The question is at which strain along [0001] under uniaxial stress the density of La2MnFeO6 (R-3) reaches 6.874 g/cm³, within 0.006 g/cm³. I answered it with PBEsol calculations in VASP. Keep in mind that I can only compute at -1, 0, +1 and +2 %.

First I tried 0 %. That gives 6.925 g/cm³. So far the value is too high. We know that stretching a crystal usually lowers its density, so the next setting I tried was +2 %. It gave 6.861 g/cm³.

The target lies between the results at 0 % and +2 %, so I tried +1 %, which is in between. It gives 6.892 g/cm³. I ended up bracketing 6.874 g/cm³ between +1 % and +2 %. These are adjacent settings and neither gets within the tolerance. Of the two, +2 % comes closest at 6.861 g/cm³, and linear interpolation puts the target at about +1.6 %.